**Finding the biaxial strain in the (0001) plane that gives GeBi2Sb2Te7 (P3m1) the wanted band gap**

The goal is a band gap of 0.20 eV for GeBi2Sb2Te7 (P3m1), within 0.01 eV. We vary the biaxial strain in the (0001) plane and calculate each setting with rev-vdW-DF2 in VASP 6.6.1. Only -1, 0, +1 and +2 % are available as settings for the runs.

We start at 0 % and get 0.25 eV. The value is too high. With only one run we cannot tell the direction, so a second run at +1 % follows and gives 0.20 eV. That is within the tolerance, so no further runs are needed.